Among 10 films with (010) faces, the aim is to find one with an ionisation energy of 4.4 eV, within 0.1 eV. The ionisation energy is calculated with PBE in GPAW with local orbitals, one candidate at a time. The band gap of every candidate is known from earlier calculations. The following table collects these values.

```
candidate         crystal structure                     film  band gap (eV)
Si2Ge(010)                     Imm2          5.9 Å, H-capped          1.603
GeSnN2(010)                    Ima2                    3.9 Å          0.859
Si3GeO8(010)                   Immm                    9.1 Å          2.700
Ge2N2O(010)                  Cmc2_1                    8.8 Å          1.722
Ga2Se3(010)                       –  12 Å, Se at the surface          1.269
GaInSbAs(010)                  Pmm2                   11.0 Å          0.281
GeSnO4(010)                  P2_1/c                    4.7 Å          1.941
BiSb(010)                    P2_1/m                    6.7 Å          0.275
Ge3TeSeS(010)                    Cm                    8.0 Å          0.824
In2Sb2Te5Se(010)                 Cm                    4.3 Å          1.621
```

In films with (010) faces, the ionisation energy has mostly increased with the band gap in earlier results. The search relies on this tendency when choosing candidates. The search starts with Ge3TeSeS(010), which gives 4.8 eV. The value exceeds the target, so the search moves to a smaller band gap. The next candidate, GaInSbAs(010), has 0.281 eV. It yields 4.3 eV. This crystal meets the target of 4.4 eV within the tolerance. Two runs were needed in total.